We want to find the pressure at which ZrPbSeO2 (P4/mmm) has a mean nearest-neighbour distance of 2.35 Å, allowing 0.01 Å either way. Each run is a calculation with PBEsol in the unnamed plane-wave code. Runs are available at 0, 3, 6 and 12 GPa and at no other settings.

Our starting point is 0 GPa, which gives 2.37 Å. Our current value is too high. Because pressure usually brings the atoms closer together, the next run uses 6 GPa, and the result is 2.33 Å. From a linear estimate through the last two runs we get about 3.0 GPa, so we run at the nearest available setting, 3 GPa. It gives 2.35 Å. We are now close enough to the target of 2.35 Å, and the search is complete after three runs.